# Searching crystals that contain chlorine for a crystal with a target effective hole mass

I wanted to find which of 9 crystals that contain chlorine has an effective hole mass of 1.407 mₑ, within 0.020 mₑ, calculating the effective hole mass for one candidate at a time with LDA (VWN) in FLEUR. The crystal structures were relaxed beforehand with PBEsol. From earlier calculations I already have the band gap for every candidate, as shown in the following table.

```
candidate                   band gap (eV)
CsPbCl3 (cubic perovskite)           1.78
CdPb2Cl6 (P-31m)                     2.06
CsRbAgSbCl6 (F-43m)                  1.05
In2AuCl3 (P-3m1)                     0.94
SrClF (P4/nmm)                       5.59
Cu2ICl (P3m1)                        0.39
CdSn2Cl6 (P-31m)                     1.40
Ag2ICl (P3m1)                        0.66
Li5BrCl4 (I4/mmm)                    5.56
```

Among crystals that contain chlorine, earlier results indicate that a larger band gap usually comes with a larger effective hole mass. This tells me which candidate to try.

I started with CsPbCl3 and obtained 0.175 mₑ. Since the value falls short of the target, I took SrClF, whose band gap is larger at 5.59 eV. The result was 1.415 mₑ. This is the crystal the search was meant to find, and no further candidates need checking.